We search 12 crystals of space group Imm2 that contain phosphorus for one with a Young's modulus of 98.5 GPa to within 7.0 GPa, running PET-OMat-S calculations in UPET one candidate at a time.

Earlier work has given us the mean nearest-neighbour distance for all candidates, shown in the following table.

| candidate | mean nearest-neighbour distance (Å) |
|---|---|
| Ga3Sb2P | 2.494 |
| GaIn4Bi2P3 | 2.659 |
| Ta4Nb4PC7 | 2.281 |
| Al3Sb2P | 2.494 |
| Al5As3P2 | 2.416 |
| In7As2P3N2 | 2.453 |
| HfMoP2 | 2.513 |
| In3Sb2P | 2.685 |
| AlIn4As4P | 2.572 |
| Al7As6P | 2.454 |
| AlIn4P5 | 2.497 |
| In7AsP6 | 2.586 |

Earlier results for crystals of space group Imm2 that contain phosphorus show that those with a larger mean nearest-neighbour distance mostly have a lower Young's modulus. We use this to guide the choice. The search begins with Al3Sb2P, which gives 83.3 GPa. That is too low, so the next candidate should have a smaller mean nearest-neighbour distance: Al7As6P, with 2.454 Å. It gives 102.0 GPa. This crystal is the one we were looking for, and the search stops here.